Sought: a crystal among 14 crystals of three elements with a longitudinal speed of sound of 5.66 km/s, to within 0.30 km/s. Calculations use PET-OMAD-S in UPET, one candidate after another. Earlier calculations supply the volume per atom for all candidates, which are listed here.

```json
[
  {"candidate": "K4BeP2 (R-3m)", "volume per atom (Å³)": 31.271},
  {"candidate": "AlGa2As3 (Cmc2_1)", "volume per atom (Å³)": 22.784},
  {"candidate": "ScB3N4 (P-43m)", "volume per atom (Å³)": 7.747},
  {"candidate": "ZnCdTe2 (P3m1)", "volume per atom (Å³)": 31.072},
  {"candidate": "GaAlN2 (P-4m2)", "volume per atom (Å³)": 10.930},
  {"candidate": "Si5Ge7P16 (P1)", "volume per atom (Å³)": 19.984},
  {"candidate": "ScZr2B6 (R-3m)", "volume per atom (Å³)": 9.986},
  {"candidate": "Mg3TiB8 (P6/mmm)", "volume per atom (Å³)": 9.158},
  {"candidate": "Al5B2As7 (R3m)", "volume per atom (Å³)": 20.267},
  {"candidate": "Lu3TiN4 (Pm-3m)", "volume per atom (Å³)": 11.797},
  {"candidate": "InB3N4 (P-43m)", "volume per atom (Å³)": 7.994},
  {"candidate": "CdSnSb2 (I-42d)", "volume per atom (Å³)": 34.235},
  {"candidate": "TaVS5 (P-1)", "volume per atom (Å³)": 18.396},
  {"candidate": "Ga3NiRu2 (P-3m1)", "volume per atom (Å³)": 12.851}
]
```

For crystals of three elements, earlier results show that the longitudinal speed of sound is mostly lower when the volume per atom is larger, so the next candidate is chosen with that in mind.

First up is GaAlN2, with a result of 8.35 km/s. Too high, so the search moves to a larger volume per atom. Si5Ge7P16, at 19.984 Å³, gives 5.09 km/s. By a straight line through the last two results, the target lies at a volume per atom of roughly 18.401 Å³. Next is TaVS5 (18.396 Å³), with a result of 4.63 km/s. TaVS5 goes the wrong way, which shows that volume per atom is not all that matters. The search continues from here. Since the value is too low, Ga3NiRu2 follows, with its smaller volume per atom of 12.851 Å³. The result is 5.51 km/s. Ga3NiRu2 meets the target with 5.51 km/s, after four runs.